At which strain along [010] under uniaxial stress does the mean nearest-neighbour distance of NbW3Mo2 (Amm2) come to 2.712 Å within 0.001 Å? This was determined from a series of PBEsol calculations performed with VASP. Runs are available at 0, +0.75, +1.5 and +2.25 % and at no other settings.

A calculation at 0 % gives a value of 2.720 Å. Since the first run was made at an extreme setting and the value obtained was too high, the remaining settings all lie on one side. Of these, +0.75 % is the next, and it gives 2.715 Å. A linear estimate based on the last two points places the target near +1.20 %. We therefore ran at +1.5 %, the closest setting available, and obtained 2.708 Å. Although the target of 2.712 Å is bracketed by the results for the adjacent settings +0.75 % and +1.5 %, both lie outside the tolerance. Of the two, +0.75 % gives the closer value, 2.715 Å. Linear interpolation suggests that the target would be reached at roughly +1.07 %.